PET-MAD-S 1.6 calculations in UPET are used to find the pressure at which the lattice parameter a of Al3SbAsP (P3m1) equals 3.99 Å to within 0.01 Å. Runs are available at 0, 2, 4, 6 and 8 GPa and at no other settings.

We begin at 8 GPa and obtain 3.93 Å.

The value obtained so far is too low. Since pressure usually shortens the lattice parameters, the next run uses 4 GPa, which gives 4.00 Å.

With 4.00 Å at 4 GPa, the target is met, and the search ends after two runs.

Interpolation between the runs puts the setting for 3.99 Å itself at about 4.57 GPa.